To find the biaxial strain in the (11-20) plane giving TiNbCrN3 (P3m1) a strain normal to the plane of 0.69 % (tolerance 0.10 %), a series of PBEsol calculations was carried out in VASP 6.6.1. The settings open to calculation are limited to -2, -1, +1 and +2 %.

A first run at +1 % yields -0.69 %. At this stage the result is too low. It is known that a crystal that is stretched in a plane usually gets thinner across it, so the search moved to -1 %, which gave 0.70 %. As this is within the tolerance around the target, the search ends. An interpolation between the runs puts the point of exactly 0.69 % at roughly -0.99 %.